Search over biaxial strain in the (010) plane for a chosen mean nearest-neighbour distance of Ga2O3 (C2/m)

The question is which biaxial strain in the (010) plane brings the mean nearest-neighbour distance of Ga2O3 (C2/m) to 1.885 Å, within 0.001 Å. Each run uses PBE in VASP. Available settings for runs: -0.5, 0, +0.5 and +1 %, and none in between.

A first calculation at 0 % yields 1.890 Å. The value so far is too high. Since stretching a crystal usually moves its atoms apart, the next run uses -0.5 %, which gives 1.885 Å. That is close enough to 1.885 Å, within tolerance, so no further run is made.